# Finding the biaxial strain in the (110) plane that gives TiBeCo2 (Heusler) a chosen mean nearest-neighbour distance

The question is which biaxial strain in the (110) plane gives TiBeCo2 (Heusler) a mean nearest-neighbour distance of 2.410 Å, with a tolerance of 0.001 Å. Runs with PET-OMat-S in UPET settle it. We can run the calculation only at 0, +0.75, +1.5 and +2.25 %.

We begin at +0.75 % and obtain 2.414 Å. The value exceeds the target, and one point alone gives no direction. We therefore run at +1.5 % and find 2.410 Å. The value falls within the tolerance, which concludes the search.